The aim is to find, among 10 crystals that contain magnesium, a crystal whose transverse speed of sound is 2.693 km/s within 0.100 km/s. Each candidate is calculated in turn with PBE in VASP.

Earlier calculations provide the volume per atom for every candidate. The following table collects these values.

```
candidate           volume per atom (Å³)
MgBeO2 (Cm)                        9.449
Mg2TeSe (P4/nmm)                  23.895
Mg3Te2Se (P3m1)                   31.805
MgZnAl4O8 (F-43m)                  9.744
MgCd2Se2S (P-3m1)                 21.799
Mg3CdTe2Se2 (Cmm2)                31.068
Mg3N2O8 (P2_1/c)                  10.929
MgHgTeSe (R3m)                    31.895
MgCd3 (P-6m2)                     22.396
MgCdSe2 (R3m)                     28.347
```

For crystals that contain magnesium, earlier results link the volume per atom to the transverse speed of sound. Those with a larger volume per atom mostly have a lower transverse speed of sound. The search makes use of this trend.

1. The search starts with MgZnAl4O8, which gives 5.015 km/s.
2. This result is too high, so the next candidate should have a larger volume per atom. It is Mg2TeSe, with a volume per atom of 23.895 Å³, and gives 2.748 km/s.

The crystal therefore meets the target. No further candidates were examined.